Search over pressure for a target lattice parameter c of AlFeO3 (R32)

For AlFeO3 (R32), the pressure is varied until the lattice parameter c is within 0.01 Å of 13.17 Å. All runs use rigid-ion Morse in LAMMPS. The data set contains runs at 0, 2, 4 and 6 GPa and at no other settings.

Run 1: 6 GPa, result 13.07 Å. Value so far: too low. Physically, pressure usually shortens the lattice parameters. The search therefore moves to 2 GPa, with the result 13.14 Å. Fitting a straight line to the last two results puts the target near 0.3 GPa. The run at 0 GPa, the closest available setting, gives 13.17 Å. This value meets the target within the tolerance, and the search is finished after three runs.

For reference, the complete list of runs follows, ordered by time of execution.

\begin{tabular}{lr}
\hline
pressure (GPa) & c (Å) \\
\hline
6 & 13.07 \\
2 & 13.14 \\
0 & 13.17 \\
\hline
\end{tabular}